## Choice of the share of Be replaced by Mg for a given density of Be5CdTe6 (P31m)

We search for the share of Be replaced by Mg that brings the density of Be5CdTe6 (P31m) to 4.4 g/cm³ ± 0.1 g/cm³. All runs use optPBE-vdW in VASP. The choice of setting is limited to 0, 20, 60, 80 and 100 %.

We start at 100 %. The result is 4.0 g/cm³. The first run was at an end of the available range, and the result came out too low. This leaves settings on one side only. The next choice is 80 %, which gives 4.2 g/cm³. A linear estimate from the last two runs puts the target near 60 %. We run at 60 %, the closest setting, and get 4.4 g/cm³. This meets the target. At 60 % the value is 4.4 g/cm³. The search took three runs.